## Cs2TiCl6 (Fm-3m): the pressure required for a given lattice parameter a

The question was at which pressure the lattice parameter a of Cs2TiCl6 (Fm-3m) reaches 9.9435 Å, within 0.0400 Å. It was answered by calculations with r2SCAN in GPAW 26.7.0. Runs can only be carried out at the following settings: 0, 2, 4 and 6 GPa.

A first run was made at 0 GPa and gave 10.3052 Å. It is known that pressure usually shortens the lattice parameters. With the current value too high, the search was therefore moved to 2 GPa, where 9.9417 Å was found. This agrees with the target of 9.9435 Å within the tolerance. In total, two runs were made.